Of 13 crystals of space group P3m1, one is sought whose density comes to 7.2 g/cm³, within 0.2 g/cm³. Each candidate is calculated in turn with PET-MAD-S 1.6+D3(BJ) in UPET.

The mean atomic mass of each candidate is already known:

| candidate | mean atomic mass (u) |
|---|---|
| Mo2TeSe3 | 93 |
| Si2Ge3Sn7 | 92 |
| Ga8Te2Se5S | 77 |
| Al2BAsP2 | 34 |
| WMo3Se4S4 | 76 |
| Al2AsP | 40 |
| TiSn2Se2S4 | 63 |
| AgAuBr2 | 116 |
| Sn2SeS3 | 69 |
| LiAg2BrCl2 | 62 |
| Sn3SeS5 | 66 |
| Hf4SeS7 | 85 |
| Mg3SeS2 | 36 |

Earlier results for crystals of space group P3m1 show that those with a higher mean atomic mass mostly have a higher density. This guides the choice among the candidates. The search starts with Al2BAsP2, which gives 3.1 g/cm³. Too low, so the search moves to a higher mean atomic mass. The choice is Mo2TeSe3, with 93 u, which gives 7.1 g/cm³. This crystal meets the target of 7.2 g/cm³ within the tolerance and is the one that was looked for.